The aim is to find, among 14 crystals of space group Cmmm, one with a Fermi velocity of 6.95 ×10⁵ m/s, within 0.20 ×10⁵ m/s. Candidates are calculated one after the other with LAK in VASP.

For each candidate, the mean atomic mass is known in advance. The table lists it.

| candidate | mean atomic mass (u) |
|---|---|
| TaMo | 138.4 |
| TiVSi2 | 38.7 |
| TiCo2Mo | 65.4 |
| W2SiGe | 117.1 |
| WSi | 106.0 |
| TiMo | 71.9 |
| TaW | 182.4 |
| TaSi | 104.5 |
| TiTaSi2 | 71.2 |
| Ta3Ga | 153.1 |
| TaW3 | 183.1 |
| TaAl3 | 65.5 |
| TiNbSi2 | 49.2 |
| TaNb | 136.9 |

Previous results on crystals of space group Cmmm indicate that the Fermi velocity is mostly higher when the mean atomic mass is higher. This trend directs the search. For TiNbSi2, the first candidate, the Fermi velocity is 4.67 ×10⁵ m/s. This is too low, so the next candidate has a higher mean atomic mass: W2SiGe, with 117.1 u. It gives 6.99 ×10⁵ m/s. This crystal is the one sought, and the search stops after two runs.